Adjusting the biaxial strain in the (10-10) plane to set the mean nearest-neighbour distance of InAs (wurtzite)

Calculations at the PBEsol level in SIESTA 5.4.2 were used to locate the biaxial strain in the (10-10) plane at which InAs (wurtzite) attains a mean nearest-neighbour distance of 2.642 Å, to within 0.001 Å. Runs can be carried out only at -0.8, 0, +0.8 and +1.6 %, with no intermediate settings.

At 0 %, the initial run returns 2.650 Å.

It is known that stretching a crystal usually moves its atoms apart. As the value reached so far is too high, the search moves to the side this points to, where -0.8 % gives 2.642 Å.

This value is within the tolerance, so the search ends after two runs.